Bi2Te2Se (single layer): determination of the share of Se replaced by S required for a specified film height

This memo sets out a search for the share of Se replaced by S giving Bi2Te2Se (single layer) a film height of 7.18 Å within 0.01 Å, using PET-MAD-S 1.6 calculations in UPET 0.3.1. The settings that can be calculated are 0, 33.3, 66.7 and 100 %. Values in between cannot be run.

We began at 0 %, which gives 7.25 Å. Because the first setting was at the edge of the range and its value was too high, the remaining settings all lie in one direction. 33.3 % follows and returns 7.19 Å. This is within tolerance of the target, so the search ends after two runs.